Identification of a crystal with a target effective hole mass among crystals that contain tin

Which of the 12 crystals that contain tin has an effective hole mass of 3.16 mₑ? A result within 0.03 mₑ is accepted, and the effective hole mass is obtained for each candidate separately from r2SCAN calculations in the unnamed plane-wave code. Earlier calculations provide the band gap for every candidate, as given in the following table.

| candidate | structure | band gap (eV) |
|---|---|---|
| ZrSnO3 | P4mm | 1.63 |
| ZrSnPb2O6 | Pmm2 | 2.80 |
| BeAg2SnSe4 | I-4 | 0.87 |
| Cd2SiSnP4 | I-4 | 1.58 |
| PtSnSe4 | Imma | 0.52 |
| ZrPtSn | half-Heusler | 1.12 |
| SiGe2SnO8 | C2 | 3.66 |
| BeSn2Pb3Te6 | C2/m | 0.32 |
| Si2Ge3Sn | Cm | 0.42 |
| Si4SnC5 | I-4m2 | 1.44 |
| GeSn3S8 | C2 | 2.45 |
| Si2Ge3Sn | I-4m2 | 0.44 |

Earlier results for crystals that contain tin show that those with a larger band gap mostly have a larger effective hole mass. This is used to guide the choice of the next candidate. The first candidate is Si2Ge3Sn (I-4m2), and its effective hole mass is found to be 0.11 mₑ. As the result is too low, ZrSnPb2O6 is taken next, its band gap of 2.80 eV being larger. The calculation gives 0.67 mₑ. Since the result falls short of the target, the next candidate should have a larger band gap. SiGe2SnO8 is chosen (3.66 eV), and 3.16 mₑ is obtained. This crystal is therefore the one sought, and the search is ended.